The aim is to establish, by PET-OMat-S calculations in UPET, the biaxial strain in the (100) plane at which the volume per atom of GeSnTe2 (P4/mmm) equals 30.4 Å³ to within 0.1 Å³. Runs are limited to -1, 0, +1 and +2 %, and no intermediate settings are available.

The initial run was made at 0 % and gave 30.1 Å³.

The result stands too low, and stretching a crystal usually gives it more volume. On that basis +2 % is chosen next and gives 30.8 Å³.

A straight line through the last two runs reaches the target at about +0.9 %. The nearest available setting is +1 %, which gives 30.4 Å³.

The result is within tolerance of the target of 30.4 Å³, and the search closes here.